I ran PBE in VASP to find the thickness of a film with (001) faces at which TiCoSi (Pnma) reaches a density of states near the Fermi level of 1.169 states/eV per atom. The tolerance was 0.004 states/eV per atom. The runs are limited to 3.4, 6.9, 10.3 and 13.8 Å.

The first run, at 10.3 Å, gives 1.109 states/eV per atom. That lies below the target. A second run at 3.4 Å was needed to find the direction. It gives 1.177 states/eV per atom. The results at 3.4 Å and 10.3 Å bracket the target. The next run was at 6.9 Å, in between, and gives 1.167 states/eV per atom. This one is within the tolerance. The search is finished.

Here are all the runs, in the order I made them.

```
thickness (Å)  DOS within 0.2 eV of the Fermi level (states/eV per atom)
10.3                                                               1.109
3.4                                                                1.177
6.9                                                                1.167
```